### Screening crystals of space group R-3m that contain oxygen by effective hole mass

Sought is a crystal among 11 crystals of space group R-3m that contain oxygen whose effective hole mass lies within 0.060 mₑ of 1.366 mₑ. Calculations use r2SCAN in the unnamed code, one candidate after another. Earlier calculations give the following values of minimum direct gap for the candidates.

```json
[
  {"candidate": "KAsO2", "minimum direct gap (eV)": 1.972},
  {"candidate": "Cs2Sn2O3", "minimum direct gap (eV)": 1.297},
  {"candidate": "Mg2GaIn3O8", "minimum direct gap (eV)": 2.671},
  {"candidate": "Zr4HfO10", "minimum direct gap (eV)": 4.241},
  {"candidate": "LuSiO", "minimum direct gap (eV)": 1.278},
  {"candidate": "ScSiO", "minimum direct gap (eV)": 1.091},
  {"candidate": "Cs2Pb2O3", "minimum direct gap (eV)": 1.636},
  {"candidate": "Sr3P2O8", "minimum direct gap (eV)": 6.613},
  {"candidate": "CuBiO2", "minimum direct gap (eV)": 1.538},
  {"candidate": "Mg6ZnO7", "minimum direct gap (eV)": 4.316},
  {"candidate": "Mg4Zn3O7", "minimum direct gap (eV)": 2.672}
]
```

Among crystals of space group R-3m that contain oxygen, a larger minimum direct gap has mostly gone with a larger effective hole mass in earlier results, so the search uses this as a guide. For ScSiO, the first candidate, the calculation gives 0.864 mₑ. Since the value is too low, the search moves to a larger minimum direct gap. The choice is Mg2GaIn3O8 (2.671 eV), which gives 1.366 mₑ. The search therefore ends here, after two runs, with the crystal that reaches 1.366 mₑ.